**Finding the biaxial strain in the (110) plane that gives Si2Sn (I4/mmm) a chosen density**

At what biaxial strain in the (110) plane does the density of Si2Sn (I4/mmm) come to 5.021 g/cm³, within 0.007 g/cm³? I answered this with MACE-MPA-0 calculations in MACE 0.3.16. In practice, runs were possible at the following settings and no others: -2.25, -1.5, -0.75 and 0 %.

At −0.75 %, the first calculation gives 4.929 g/cm³.

It is known that stretching a crystal usually lowers its density. As the result up to this point was too low, this pointed towards −2.25 %, which gave 5.020 g/cm³. The result is within the tolerance of the target, so the search finished after two runs.